The task: find the share of S replaced by Se at which PtS (rock salt) has a bulk modulus of 123 GPa, give or take 1 GPa. Each trial is a BEEF-vdW calculation run in VASP 6.6.1. Keep in mind that results can be obtained for 0, 25, 50, 75 and 100 % only, so those are the settings we can check.

At 100 %, the first calculation gives 116 GPa. We began at one end of the range and got a value below the target. The search can only continue in one direction now. Trying 75 % gives 119 GPa.

A straight line through the last two runs reaches the target at about 42 %. The nearest available setting is 50 %, and it gives 123 GPa. We are within the tolerance now, and the search stops.

The table below lists every run described above, in the order in which it was made.

| share replaced (%) | bulk modulus (GPa) |
|---|---|
| 100 | 116 |
| 75 | 119 |
| 50 | 123 |